**Volume per atom of TaN (P-62m) as a function of biaxial strain in the (0001) plane**

The aim is to establish the biaxial strain in the (0001) plane for which the volume per atom of TaN (P-62m) lies within 0.03 Å³ of 12.08 Å³. To this end, runs at several settings were made with PET-OMat-S in UPET. The available settings are restricted to 0, +1, +2 and +3 %, and no intermediate values can be computed.

The initial run is made at 0 %. It gives 11.56 Å³.
At this stage the result is too low. It is known that stretching a crystal usually gives it more volume, and the search therefore moves to +2 %, where the value is 11.90 Å³.
According to a straight line through the last two points, the target lies at about +3.1 %. Of the available settings, +3 % is nearest. It yields 12.08 Å³.
It agrees with the target of 12.08 Å³ within the tolerance, which concludes the search.